## Shear modulus across crystals that contain sulfur: search for a target value

Among 13 crystals that contain sulfur, I searched for one whose shear modulus is 20.50 GPa to within 0.90 GPa. Each candidate was calculated separately with PET-OMat-S+D3(BJ) in UPET.

I start from the volume per atom of the candidates, which earlier calculations have already determined. The values are listed below.

```
candidate,volume per atom (Å³)
Sn3Se2S4 (P-1),23.79
HfPt2Se5S (Cm),21.37
In6TeSe3S2 (Cm),29.39
GaInSeS (Cm),23.83
Cu3SbS3 (R3c),17.22
Mo2TeSeS2 (Cm),19.43
In8Te3Se3S2 (P3m1),30.80
ZrHf2TiS8 (P2/m),20.82
Al3Ga5Te2Se3S3 (P3m1),24.50
ZnCd4HgSe5S (P1),27.15
GeSn2Se5S (Cm),24.14
Zn6TeS5 (P31m),20.76
WMo4S10 (Cm),17.50
```

I guide the choice by a trend seen in earlier results for crystals that contain sulfur: those with a larger volume per atom mostly have a lower shear modulus.

Starting candidate: ZrHf2TiS8, result 29.49 GPa. The result is above the target. Next came Al3Ga5Te2Se3S3, with a larger volume per atom of 24.50 Å³, which gave 18.62 GPa. Linear estimate: volume per atom of about 23.86 Å³. Nearest remaining candidate: GaInSeS, 23.83 Å³. Result: 16.13 GPa. Against the rule of thumb, GaInSeS moved away from the target. Since the volume per atom does not decide everything, I carried on. To bring the value up, I picked HfPt2Se5S, with a smaller volume per atom (21.37 Å³), and got 23.48 GPa. A straight line through the last two results puts the target at a volume per atom of about 22.37 Å³. Of the remaining candidates, Sn3Se2S4 comes nearest (23.79 Å³), and it gave 20.67 GPa. With this result inside the tolerance, I have found the crystal, after five runs.